To find where the density of Ba2LaIrO6 (R-3) comes to 7.337 g/cm³, within 0.006 g/cm³, we vary the biaxial strain in the (0001) plane and calculate each setting with PBE in VASP. Only the settings -2.4, -1.2, 0, +1.2 and +2.4 % are available for calculation.

A first calculation at 0 % yields 7.270 g/cm³. So far the result is too low, and physics points the way: stretching a crystal usually lowers its density. The search therefore tries -1.2 % and obtains 7.322 g/cm³. That step helped but fell short, and the next run goes further, to -2.4 %, yielding 7.338 g/cm³. That meets the target of 7.337 g/cm³ within the tolerance, so no further runs are needed.